This section describes a search among 13 films that contain silicon for one whose ionisation energy equals 4.7 eV, within 0.2 eV. Each candidate is calculated individually with PBEsol in VASP. The following table gives the band gap of each candidate, taken from previous calculations.

```
candidate	crystal structure	film	band gap (eV)
Si5Ge(11-20)	P3m1	3.9 Å, H-capped	2.038
BaTlSiH(11-20)	P3m1	11.3 Å	0.324
CdSiTeC(11-20)	P3m1	3.9 Å	1.431
Al2Ga2SiO8(001)	C2/m	7.5 Å	1.558
MgSiN2(110)	I-42d	6.5 Å	2.357
CdCu2SiTe4(100)	I-42m	15.2 Å	0.613
K2SiF6(110)	Fm-3m	11.5 Å	6.969
HfSi2C3(110)	Cmc2_1	9.9 Å	0.601
Si5Se2O8(001)	–	9 Å, Se at the surface	2.371
Si2Ge(11-20)	P3m1	7.8 Å, H-capped	1.125
Mg2BeSi3N6(110)	–	10 Å, Be at the surface	2.744
CsKSiF6(110)	F-43m	6.1 Å	6.653
Mg2TiSiO6(100)	–	10 Å, Ti at the surface	3.021
```

Among films that contain silicon, a larger band gap has mostly been found together with a higher ionisation energy in earlier results, and the search is directed accordingly.

1. The first candidate is Mg2BeSi3N6(110), whose ionisation energy comes out as 6.3 eV.
2. Being above the target, this result points to a crystal with a smaller band gap. BaTlSiH(11-20), whose band gap is 0.324 eV, gives 3.7 eV.
3. On a linear estimate from the last two results, the target corresponds to a band gap of about 1.255 eV. The candidate nearest to this is Si2Ge(11-20), at 1.125 eV, and the calculation gives 4.6 eV.

This is the crystal that was sought, and the search concludes here.